# Finding the biaxial strain in the (001) plane that gives HfSiGeN4 (Cm) its wanted minimum direct gap

The task: find the biaxial strain in the (001) plane that gives HfSiGeN4 (Cm) a minimum direct gap of 1.342 eV, within 0.020 eV. We use PBE in Quantum ESPRESSO. Only the settings -2.4, -1.2, 0, +1.2 and +2.4 % are available for a run, and the search stays within them.

The search begins at -1.2 %, which gives 1.663 eV.

The result lies above the target, and one run leaves the direction open. We therefore calculate at -2.4 % and find 1.692 eV.

The direction is wrong, so we switch sides and calculate at 0 %. The result is 1.599 eV.

The value moves toward the target without reaching it. A run further on, at +1.2 %, returns 1.478 eV.

A linear estimate from the last two runs puts the target near +2.5 %. We run the nearest available setting, +2.4 %, and obtain 1.330 eV.

This meets the target of 1.342 eV within the tolerance, after five runs in total.